# Crystals of space group I-4m2 that contain nitrogen: search by formation energy

This section searches 12 crystals of space group I-4m2 that contain nitrogen for a formation energy of -1.114 eV/atom within 0.060 eV/atom, calculating one candidate after another with PBEsol in VASP. The following table gives the known mean atomic mass of all candidates.

\begin{tabular}{lr}
\hline
candidate & mean atomic mass (u) \\
\hline
WMoN & 98 \\
LiTa2BiN4 & 79 \\
NbWCN & 76 \\
In5AsP2N2 & 74 \\
GaIn4As4N & 84 \\
Ga2InN3 & 49 \\
B7AsN6 & 17 \\
Ti2Al3N3O4 & 24 \\
La3Ti2N3O4 & 52 \\
Sc2AlGa2N5 & 33 \\
AlB2PN2 & 18 \\
Al2In2BN5 & 36 \\
\hline
\end{tabular}

For crystals of space group I-4m2 that contain nitrogen, earlier results indicate that the formation energy is mostly higher where the mean atomic mass is higher. The search uses this as a guide.

Starting with In5AsP2N2, the calculated formation energy is 0.022 eV/atom. The value is above the target, which calls for a lower mean atomic mass. Sc2AlGa2N5, at 33 u, gives -1.156 eV/atom. This crystal is the one sought, and the search ends after two runs.